Dependence of the in-plane stress of TiAl2 (Cmmm) on biaxial strain in the (001) plane

Calculations with PET-OMat-S in UPET 0.3.1 were used to find the biaxial strain in the (001) plane at which TiAl2 (Cmmm) has an in-plane stress of -3.248 GPa, within 0.300 GPa. Runs can be performed at -1.5, -0.75, +0.75 and +1.5 %, and at no other setting.

The initial run at +1.5 % resulted in 2.780 GPa. So far the result is too high. It is known that more stretching needs more tensile stress. The search therefore moves to +0.75 %. There the value is 1.405 GPa. The last two runs define a straight line that meets the target at roughly -1.79 %. The nearest setting we could use was -1.5 %, and it gave -3.196 GPa. This lies within the tolerance of the target value. No further runs are needed.